In this example we had 8 crystals of four elements and wanted to find one with a Young's modulus of 120.2 GPa, within 5.0 GPa. We calculated the Young's modulus with MACE-MPA-0 in MACE, one candidate at a time.

We began by looking up the volume per atom of each candidate, which earlier calculations had already provided. These values are collected here.

```
candidate    structure  volume per atom (Å³)
LaSmPt2Rh2        Imm2                  19.4
FeMoSbP           P3m1                  15.6
Ba3ZrNb2O9       P-3m1                  14.7
NiCu2Ag3Sn2       Pmm2                  16.8
Ta2Nb3VN6           P3                  11.1
BeSnPb2Te4        P2/m                  31.0
In6SbAs4P           R3                  30.0
VCr2AlSe6           R3                  20.6
```

We used a trend seen in earlier results for crystals of four elements: those with a larger volume per atom mostly had a lower Young's modulus. This guided which candidate we picked. We started with BeSnPb2Te4. Its Young's modulus was 36.9 GPa. The result was below the target. We therefore picked VCr2AlSe6, with a smaller volume per atom of 20.6 Å³, and got 88.7 GPa. Using a linear estimate from the last two results, we expected the target at a volume per atom of about 14.3 Å³. Among the remaining candidates, Ba3ZrNb2O9 was nearest, at 14.7 Å³. It gave 186.7 GPa. A straight line through the last two results gave about 18.7 Å³ for the volume per atom we needed. The closest candidate still available was LaSmPt2Rh2, at 19.4 Å³, and it gave 119.3 GPa. This crystal met the target of 120.2 GPa within the tolerance, so we stopped.